# Finding a crystal with a given Young's modulus among crystals that contain tin

The task is to pick, from 13 crystals that contain tin, one with a Young's modulus of 86 GPa, allowing 9 GPa either way. The Young's modulus of each candidate is calculated with PET-OMAD-S in UPET, one at a time.

The following table gives, for each candidate, the mean nearest-neighbour distance found in earlier calculations.

| candidate | structure | mean nearest-neighbour distance (Å) |
|---|---|---|
| ZrPtSn2Se8 | C2/m | 2.59 |
| Ba2TiSnO6 | Amm2 | 2.12 |
| Si5Sn2C | Cmm2 | 2.20 |
| BeSnP2 | I-42d | 2.26 |
| TiAlWSn3 | Cc | 2.76 |
| SiGe4Sn | P3m1 | 2.46 |
| Sn4PbS5 | I4/mmm | 2.85 |
| Si2SnPbO8 | Cmmm | 1.85 |
| Cu3AuSn4 | P-6m2 | 2.60 |
| CuAu2Sn3 | Cmc2_1 | 2.71 |
| SiSnC2 | P3m1 | 1.98 |
| K4AlAgSn2 | C2/m | 3.14 |
| SnPbSeS | P3m1 | 2.90 |

For crystals that contain tin, earlier results show that the mean nearest-neighbour distance and the Young's modulus mostly move in opposite directions, so that a larger mean nearest-neighbour distance goes with a lower Young's modulus. We used this trend to pick the next candidate.

We begin the search with CuAu2Sn3 and obtain a Young's modulus of 67 GPa. That lies below the target, so we move to Cu3AuSn4, which has a smaller mean nearest-neighbour distance of 2.60 Å. The calculation gives 88 GPa. This crystal is therefore the one we set out to find, with 86 GPa as the target, and no further candidates needed checking.